# Which share of As replaced by P gives In2CdSnAs4 (I-42m) the shear modulus I want

Goal: a shear modulus of 25.36 GPa for In2CdSnAs4 (I-42m), within 0.40 GPa, by adjusting the share of As replaced by P. Calculations: PET-OMat-S, UPET 0.3.1. I have 0, 25, 50, 75 and 100 % to choose from when setting up runs, and nothing in between.

I began with 75 % and got 29.67 GPa. The value is above the target. To see which direction lowers it, I ran 25 % next and got 25.23 GPa. This lies within the tolerance, which ends the search after two runs.